Which strain along [1-100] under uniaxial stress gives W4Te3Se5 (P3m1) the density we want?

At which strain along [1-100] under uniaxial stress does the density of W4Te3Se5 (P3m1) reach 9.92 g/cm³, within 0.01 g/cm³? I answer this with PBE+D3(BJ) calculations in VASP 6.6.1. Runs are available at -2.25, -1.5, -0.75 and 0 % and at no other setting.

My first run, at 0 %, gives 9.77 g/cm³. The value so far is too low. Since stretching a crystal usually lowers its density, I know which side to search on, and I try -1.5 % next. It gives 9.87 g/cm³. Drawing a straight line through the last two results, I expect the target near -2.25 %. I run the closest available setting, -2.25 %, and get 9.92 g/cm³. That meets the target: at -2.25 %, the result is 9.92 g/cm³, after three runs in total.

For reference, I collect every run from the steps above in the following table, in the order in which they were made.

| strain (%) | density (g/cm³) |
|---|---|
| 0 | 9.77 |
| -1.5 | 9.87 |
| -2.25 | 9.92 |